Matching a target volume per atom across crystals of space group R3m

The goal is a volume per atom of 37.1 Å³, within 0.7 Å³, among 12 crystals of space group R3m. We calculate candidates one by one with PET-MAD-S 1.6 in UPET 0.3.1. For each candidate we already know the mean atomic mass, as listed below.

```
candidate    mean atomic mass (u)
InSiP                       57.96
ZnCd3HgTe5                 124.12
Zn3PbTe2Se2                102.06
Na2Zr3Cl8                   46.40
AlGa3SbP5                   51.28
Ga7P3N4                     45.50
Nb5Ge2SnC2                  75.25
Si5Ge3                      44.79
CuBiS2                      84.16
Al3In2As4N                  62.43
MgSnBi2                    140.24
Li2AlCuAs2                  42.38
```

For crystals of space group R3m, earlier results link a higher mean atomic mass to a larger volume per atom in most cases, and we pick candidates accordingly.

For CuBiS2, the first candidate, we get 23.7 Å³. Too low, so we pick MgSnBi2, with a higher mean atomic mass of 140.24 u, and get 37.5 Å³. This crystal matches the target of 37.1 Å³, and the search ends.